### Finding the biaxial strain in the (110) plane that gives WMoO6 (P4cc) a target band gap

This search looks for the biaxial strain in the (110) plane that brings the band gap of WMoO6 (P4cc) to 0.84 eV, to within 0.01 eV, using PBEsol calculations in the unnamed code. Only the settings -2, -1, 0, +1 and +2 % are supported for runs.

The search starts at +1 %, where the result is 0.56 eV. The result lies below the target. To find the direction, a second run at 0 % is needed, and it gives 0.81 eV. The last step was in the right direction but short of the target. The run at -1 % yields 0.84 eV. The result matches the target 0.84 eV within the tolerance, so no further runs are needed.